This section describes how I searched for the pressure at which the lattice parameter a of CdPtC2 (P4/nmm) equals 4.04 Å within 0.01 Å, with calculations at the PBE level in VASP. Only 0, 5, 10 and 15 GPa can be used as settings.

A first run at 15 GPa results in 3.79 Å.

I found the value to be too low. As pressure usually shortens the lattice parameters, the next setting to try was 10 GPa, and it gave 3.85 Å.

The last step went in the right direction but not far enough, so I continued to 0 GPa. It gives 4.03 Å.

This is within the tolerance of the target, so I stopped the search here.